### Biaxial strain in the (10-10) plane required for a target in-plane stress in LaGaIn (P-6m2)

A target in-plane stress of -1.4 GPa, with a tolerance of 0.2 GPa, is set for LaGaIn (P-6m2). The required biaxial strain in the (10-10) plane is located by calculations with PBEsol in GPAW. Runs are possible only at the following settings: -1.5, -0.75, +0.75 and +1.5 %.

The search is started at +0.75 %, where 0.9 GPa is obtained. The value obtained so far is too high. Since more stretching needs more tensile stress, -1.5 % was run next, and -2.0 GPa was obtained. The last two runs, joined by a straight line, point to about -1.03 %. The nearest setting that can be used is -0.75 %, where -1.0 GPa is found. The search ends without a setting being found. The results for -1.5 % and -0.75 %, which are neighbours among the available settings, enclose -1.4 GPa, yet both lie outside the tolerance. -0.75 % comes closest, at -1.0 GPa. By linear interpolation, -1.4 GPa would be reached at about -1.05 %.